The question here is which of 12 crystals of space group P6_3/mmc that contain rhenium has a density of 14.85 g/cm³, to within 0.40 g/cm³. I calculated the density of the candidates one after another with PBEsol, using VASP. The following table lists the mean atomic mass, already known for every candidate.

```
candidate  mean atomic mass (u)
MgReN2                       60
Re2N                        129
Sr3ReH7                      41
Ru3Re                       122
ReP2                         83
ScReC2                       64
Re2Si                       134
BeReN2                       56
ReC2                         70
BaReO3                       74
Re3Mo                       164
ReB2                         69
```

For crystals of space group P6_3/mmc that contain rhenium, previous results indicate that the density is mostly higher when the mean atomic mass is higher. This guided my selection.

I started the search with ReB2, whose density came out as 12.74 g/cm³. The value falls short of the target. I therefore chose a candidate with a higher mean atomic mass, namely ReP2 (83 u), and obtained 8.92 g/cm³. For ReP2 the value moved away from the target rather than toward it. The mean atomic mass therefore does not account for everything, but I kept using it as a guide. Since the result is below the target, the next candidate was Re2Si, with a higher mean atomic mass of 134 u. This gave 16.00 g/cm³. Drawing a straight line through the two most recent points, I expect the target at a mean atomic mass of roughly 126 u. I therefore calculated Re2N, whose mean atomic mass of 129 u is the closest left, and obtained 18.87 g/cm³. With Re2N, the value went the wrong way, despite the rule of thumb. I conclude that the mean atomic mass is not all that counts, and I continued with the remaining candidates. With the result too high, I selected Ru3Re, which has a lower mean atomic mass of 122 u. It yielded 14.95 g/cm³. This matches the target of 14.85 g/cm³ within the tolerance, so the search ended here after five runs.